**Crystals of space group C2/m screened for a given band gap**

We searched 13 crystals of space group C2/m for one with a band gap of 2.536 eV, within 0.200 eV, calculating the band gap of each candidate in turn with HSE06 in the unnamed code.

For each candidate, the mean nearest-neighbour distance was available from previous calculations. These values are listed here.

```
candidate      mean nearest-neighbour distance (Å)
TiAl5                                         2.76
Ca3Zr2HfN6                                    2.30
Mg2ZnC3N6                                     1.46
Sc2Se3                                        2.64
Al2NiCu3O6                                    1.84
MgP2O6                                        1.57
BaW2S6                                        2.41
ScIn2Cu3O6                                    1.92
Ta4NbMo                                       2.77
CaCu2Sn2                                      2.69
Ba2SrCaAg4Bi4                                 3.07
NiCuAg2Sn4                                    2.62
YSc2Cu3O6                                     1.91
```

For crystals of space group C2/m, earlier results had shown that the mean nearest-neighbour distance and the band gap mostly moved in opposite directions, with a larger mean nearest-neighbour distance giving a smaller band gap. We relied on this when choosing.

We started with YSc2Cu3O6, which gave 3.675 eV. The result was above the target, and we moved to a larger mean nearest-neighbour distance with Ca3Zr2HfN6 (2.30 Å), which gave 1.415 eV. A linear estimate based on the last two results gave a mean nearest-neighbour distance of about 2.11 Å. ScIn2Cu3O6, with 1.92 Å, came nearest of the candidates left and gave 2.427 eV. This was the crystal we had been looking for, and the search ended there.